## Finding the biaxial strain in the (10-10) plane that gives Sc2In (P6_3/mmc) a target density of states near the Fermi level

At which biaxial strain in the (10-10) plane does the density of states near the Fermi level of Sc2In (P6_3/mmc) reach 1.21 states/eV per atom, within 0.01 states/eV per atom? Calculations with r2SCAN in VASP answer this. Calculations are available only at the following settings: -3.6, -2.4, -1.2 and 0 %.

The first run, at 0 %, gives 1.34 states/eV per atom. Starting at an extreme setting gave a value above the target. The remaining candidates therefore all lie on one side, and -2.4 % is tried next. The result is 1.25 states/eV per atom. From the last two runs, a linear estimate gives about -3.5 %. The closest available setting, -3.6 %, yields 1.19 states/eV per atom. Neither -3.6 % nor -2.4 % gives a result within the tolerance, although the target of 1.21 states/eV per atom falls between them and no setting lies in between. Of the two, -3.6 % comes closer, with 1.19 states/eV per atom. A straight line through both results meets the target at roughly -3.2 %.